### Identifying a candidate with the required density among crystals that contain tantalum

This section searches 10 crystals that contain tantalum for one with a density of 5.236 g/cm³ within 0.300 g/cm³. Each candidate's density is calculated in turn with SevenNet-0, using SevenNet 0.13.0. The table below lists the known mean atomic mass of each candidate.

\begin{tabular}{lr}
\hline
candidate & mean atomic mass (u) \\
\hline
TaSi3Ge4 (P-43m) & 69.5 \\
Na2TaSbO6 (R-3) & 44.5 \\
Ta3V2N5 (P-6m2) & 71.5 \\
TaNbVN3 (Amm2) & 61.1 \\
LaTaPb2O6 (Fm-3m) & 83.0 \\
Ba2LaTaO6 (R-3) & 69.1 \\
KLiTa2O6 (Amm2) & 50.4 \\
Ta3RuO8 (R-3) & 64.3 \\
Ta2WCN2 (P3m1) & 97.6 \\
TaSi5Ge3C3 (Cm) & 47.9 \\
\hline
\end{tabular}

The choice is guided by earlier results for crystals that contain tantalum, in which a higher mean atomic mass usually accompanies a higher density. Starting with Ta2WCN2 gives a density of 14.775 g/cm³. This is too high, so a crystal with a lower mean atomic mass comes next: TaSi5Ge3C3, whose mean atomic mass is 47.9 u. It gives 5.243 g/cm³. With this the search is complete after two runs: this is the crystal required.